Using PBEsol in the unnamed plane-wave code, we look for the pressure that gives RbLuAsI (R3m) a band gap of 1.88 eV, within 0.02 eV. Calculations are available only at the following settings: 0, 1, 2 and 4 GPa.

At 1 GPa, the starting point, the result is 1.85 eV. Since the value is too low and a single run gives no direction, a further run follows at 2 GPa. It gives 1.76 eV. The result moved away from the target, so the next run lies on the opposite side, at 0 GPa. It gives 1.93 eV. Here the search finds no suitable setting. The target of 1.88 eV falls between the results for 0 GPa and 1 GPa, yet both miss it by more than the tolerance. The best available choice is 1 GPa, with 1.85 eV. Linear interpolation between the two results suggests the target would be met at about 0.6 GPa.